## Tuning the density of Ta2VC3 (Immm) through the biaxial strain in the (100) plane

At which biaxial strain in the (100) plane does Ta2VC3 (Immm) attain a density of 11.59 g/cm³ within 0.02 g/cm³? I address this question with PET-OMat-S in UPET 0.3.1. Calculations were feasible at -1.5, -0.75, 0, +0.75 and +1.5 % and at no other setting.

I start at -1.5 % and obtain 11.95 g/cm³.
At this point my result was too high. It is known that stretching a crystal usually lowers its density, so the next setting I chose was -0.75 %, and it yielded 11.83 g/cm³.
Drawing a straight line through the two most recent results, I place the target at about +0.75 %. The calculation at +0.75 %, the closest setting available, yields 11.59 g/cm³.
The result agrees with 11.59 g/cm³ within the tolerance, which concluded the search. In total I made three runs.

The runs are summarized below in the order in which they were made.

| strain (%) | density (g/cm³) |
|---|---|
| -1.5 | 11.95 |
| -0.75 | 11.83 |
| 0.75 | 11.59 |